At what pressure does the volume per atom of Y3Pd4 (R-3) come to 20.22 Å³, within 0.04 Å³? This is settled by calculations with VASP using r2SCAN. In practice this question can only be addressed at 0, 1, 2 and 4 GPa, since these are the only settings at which runs are possible.

The opening run is made at 0 GPa and returns 20.63 Å³.

The result so far was too high, and since pressure lowers the volume per atom, the next run used 2 GPa, which gave 20.23 Å³. As this result falls within the tolerance around the target of 20.22 Å³, the search stopped at this point.